## Share of Sn replaced by Hf needed for a given effective electron mass in SnO2 (rutile)

Goal: find the share of Sn replaced by Hf at which the effective electron mass of SnO2 (rutile) reaches 0.17 mₑ, within 0.03 mₑ. Calculations with PBEsol in ABINIT. Runs are possible only at 0, 25, 50, 75 and 100 %.

First run at 75 % gives 0.49 mₑ. The value is above target. To find the direction, a second run at 100 % gives 0.72 mₑ. Drawing a line through the last two results gives about 40 %. At 50 % the result is 0.32 mₑ.

The last two runs put the target at about 31 % on a straight line. The closest setting, 25 %, gives 0.25 mₑ. The last step helped but fell short. Going on to 0 % gives 0.17 mₑ. This is within tolerance of the target, so the search ends.